Which of these 12 crystals that contain magnesium comes to a volume per atom of 30.254 Å³ within 0.800 Å³? Candidates are taken one at a time, with revPBE calculations in VASP. Known values of mean atomic mass for all candidates:

```
candidate   structure  mean atomic mass (u)
Mg3VO4          Pm-3m                  23.5
Ca2MgGe2Pb      P-4m2                  76.2
Mg2MoN2Cl       P-6m2                  34.7
Sr3MgNb2O9      P-3m1                  41.1
Mg4Te2SeS        P3m1                  57.9
Ba3MgNb2O9      P-3m1                  51.1
MgSiO3            R3c                  20.1
Mg4TeS3            Cm                  40.1
Mg2MoIN2        P-6m2                  49.9
Mg2MoBrN2       P-6m2                  42.1
MgZn5S6          P3m1                  45.3
Mg2MoN2F        P-6m2                  31.9
```

Among crystals that contain magnesium, a higher mean atomic mass has mostly gone with a larger volume per atom in earlier results. The search uses this as a guide.

First up is MgZn5S6, which gives 21.215 Å³.

Below target, hence a candidate with a higher mean atomic mass: Mg4Te2SeS, with 57.9 u, giving 30.143 Å³.

This crystal is the one sought, and the search ends.